**Finding the strain along [010] under uniaxial stress that gives SnS (Cmcm) the wanted minimum direct gap**

Calculations with Quantum ESPRESSO 7.5 at the rev-vdW-DF2 level are employed to determine the strain along [010] under uniaxial stress at which the minimum direct gap of SnS (Cmcm) equals 0.561 eV within 0.006 eV. Calculations are available only at -1.6, -0.8, 0, +0.8 and +1.6 %, so the answer has to be drawn from these settings.

The search begins at -0.8 %, where the result is 0.586 eV. Being too high, the value calls for a second run to find the direction, and at +0.8 % this yields 0.651 eV. The last two results, joined by a straight line, point to a setting of about -1.42 %. The nearest one, -1.6 %, gives 0.559 eV. This lies within the tolerance, and the search ended there.